Goal: find the biaxial strain in the (010) plane at which the mean nearest-neighbour distance of Si7Ge4Sn (Cm) reaches 2.383 Å, within 0.002 Å. Calculations with PBEsol in Quantum ESPRESSO 7.5. The available settings are -3, -2, -1 and 0 %, and no others can be run.

Starting at 0 %: 2.396 Å. As stretching a crystal usually moves its atoms apart, a value that is too high calls for a step toward -1 %. That run gives 2.382 Å. This is within tolerance of the target, so the search ends.